For Ga2O3 (R-3c), the share of Ga replaced by Gd is sought that gives a net spin moment per atom of 2.83 μB to within 0.10 μB. Each setting is evaluated with AM05+U+SOC in VASP. For the relaxation of the structures, which was done first, PBEsol was used. Calculations are available only at 25, 50, 75 and 100 %, so the question can be answered only for these settings.

Starting at 25 %, the calculation returns 0.70 μB. Because the opening run at the extreme end of the range already produced a value below the target, the search could move in one direction only. At 50 % the result was 1.39 μB.

The direction of the last step was correct, but the target was not reached. Continuing to 75 % gives 2.09 μB. Although the last step went the right way, it fell short, so the next run is made further on at 100 %. It yields 2.78 μB. With this value inside the tolerance, no further runs are needed.